For LiBSe2 (Cm), we search for the pressure that brings the volume per atom to 13.8 Å³, within 0.2 Å³. Each run uses PBEsol in GPAW. Only the settings 0, 5, 10, 15 and 20 GPa are available for a run, and the search stays within them.

Starting at 0 GPa, we find 19.2 Å³. The current result is too high. Since pressure lowers the volume per atom, the next run moves to 5 GPa, which gives 16.6 Å³. A linear estimate gives about 10.4 GPa. Since 10 GPa is the nearest available setting, we run it and get 15.3 Å³. The last two runs, joined by a straight line, point to about 15.8 GPa. At 15 GPa, the nearest available setting, we find 14.4 Å³. A straight line through the last two runs reaches the target at about 18.3 GPa. The nearest available setting is 20 GPa, and it gives 13.8 Å³. The search ends here, since the result matches 13.8 Å³ within the tolerance.